The task is to find the biaxial strain in the (001) plane at which NbVTl6O8 (Amm2) has a strain normal to the plane of 0.79 %, within 0.20 %. The runs use PBE in Quantum ESPRESSO 7.5. Runs can be done only at -1.6, -0.8, +0.8 and +1.6 %.

A first calculation at +1.6 % yields -1.92 %.
Next step: -0.8 %, chosen because the value is too low and a crystal that is stretched in a plane usually gets thinner across it. This run gives 0.92 %.
That result is close enough to the target of 0.79 %, and the search stops after two runs.